Matching a required electron affinity within sheets that contain sulfur

Which of 10 sheets that contain sulfur has an electron affinity of 5.34 eV, within 0.06 eV? The electron affinity is calculated with vdW-DF-cx in SIESTA, one candidate at a time. Geometries come from a prior relaxation with PBE+D3(BJ). Values of the band gap, taken from earlier calculations, are listed for all candidates.

```json
[
  {"candidate": "Hf2TiSnS8", "form": "single layer", "band gap (eV)": 0.6},
  {"candidate": "ZrHfS4", "form": "2 layers", "band gap (eV)": 0.9},
  {"candidate": "ZrHf3S8", "form": "single layer", "band gap (eV)": 1.1},
  {"candidate": "SnS2", "form": "2 layers", "band gap (eV)": 1.4},
  {"candidate": "Ga3SeS2", "form": "single layer", "band gap (eV)": 2.3},
  {"candidate": "InS", "form": "single layer", "band gap (eV)": 2.0},
  {"candidate": "WMoS4", "form": "single layer", "band gap (eV)": 1.8},
  {"candidate": "WS2", "form": "single layer", "band gap (eV)": 2.0},
  {"candidate": "Sn2SeS3", "form": "3 layers", "band gap (eV)": 1.2},
  {"candidate": "MoSeS", "form": "2 layers", "band gap (eV)": 0.9}
]
```

The choice is guided by earlier results for sheets that contain sulfur: a larger band gap usually comes with a smaller electron affinity.

Starting with WMoS4 gives an electron affinity of 4.16 eV. The value lies below the target, so ZrHfS4 is chosen for its smaller band gap, 0.9 eV. It yields 5.33 eV. This meets the target within the tolerance, so the search ends here with this crystal.